For Mg3CdF8 (Cmmm), the strain along [100] under uniaxial stress is sought at which the minimum direct gap equals 4.985 eV, within 0.010 eV. Calculations with PBEsol, carried out in Quantum ESPRESSO 7.5, provide the answer. Calculations can be performed only at the following settings: 0, +1.5, +3 and +4.5 %.

The search begins at 0 %, where the value obtained is 5.216 eV.

The first run used a setting at one end of the available range, and its result was too high. Only settings on one side therefore remain, and the next run uses +3 %, which gives 5.066 eV.

Drawing a straight line through the two most recent results, one expects the target at roughly +4.6 %. At +4.5 %, the nearest setting to this, the value is 4.985 eV.

At +4.5 % the result, 4.985 eV, is within the required tolerance. The search is complete after three runs.

The following table gives all runs in the order in which they were made.

```
strain (%)	minimum direct gap (eV)
0	5.216
3	5.066
4.5	4.985
```